The question here is at which strain along [010] under uniaxial stress the uniaxial stress of Li2TaNbO6 (C2) reaches 1.8 GPa, within 0.3 GPa. Calculations with MACE-MPA-0+D3(BJ) in MACE 0.3.16 are used to answer it. Runs are possible at -2, -1, +1 and +2 % and at no other setting.

The search begins at -1 %. The result is -1.6 GPa.

The value so far is too low. Since more stretching needs more tensile stress, the next run moves to +1 %, which gives 1.7 GPa. The value falls within the tolerance of the target, which completes the search in two runs.